Selecting from films that contain tellurium by electron affinity

Using PySCF with LDA, we calculate the electron affinity of 12 films that contain tellurium, one at a time, until one reaches 4.193 eV within 0.060 eV. The crystal structures were relaxed beforehand with PBE. From earlier calculations, the candidates have the following values of band gap.

```
candidate          crystal structure                     film  band gap (eV)
Pb3Te2Se(10-10)                P-3m1                   11.8 Å           0.40
Hg2TeSe(11-20)                  P3m1                    9.1 Å           0.74
CdTe(110)                zinc blende                   11.7 Å           1.21
Ge2SnTe3(010)                     Cm                    4.3 Å           0.65
Li4In2Te3(111)                     –  11 Å, In at the surface           1.62
CdSnTe2(11-20)                  R-3m                    8.9 Å           0.30
GeSn4Te4Se(11-20)                R3m                    8.8 Å           0.65
PbTe(001)                  rock salt                   16.4 Å           0.82
Li2Te(111)                         –  11 Å, Li at the surface           2.99
TlMo3Te3(0001)                P6_3/m                    9.2 Å           0.20
Ge2SnTe2S(010)                    Cm                    4.2 Å           1.00
Pb2TeS(11-20)                   R-3m                    4.4 Å           1.41
```

Earlier results for films that contain tellurium show that those with a larger band gap mostly have a smaller electron affinity, which guides our choice among them. Our first calculation, for Ge2SnTe3(010), yields 4.333 eV. To bring the value down, the search moves to a larger band gap and takes PbTe(001) (0.82 eV), which gives 4.182 eV. This crystal is the one we were looking for, and the search ends here after two runs.